### Dependence of the ionisation energy of GeO2 (rutile) on thickness of a film with (100) faces

Problem: find the thickness of a film with (100) faces at which the ionisation energy of GeO2 (rutile) reaches 8.870 eV within 0.020 eV. The ionisation energy is calculated with LDA in GPAW. The geometries were taken from a prior relaxation with r2SCAN. Only the settings 4.4, 6.6, 8.9 and 11.1 Å can be computed.

At 6.6 Å the calculation yields 8.749 eV. Result below target, direction unknown. Second run at 11.1 Å: 8.580 eV. Wrong direction. Next run at 4.4 Å, on the opposite side: 8.883 eV. With this result the target of 8.870 eV is reached within the tolerance, and the search stops.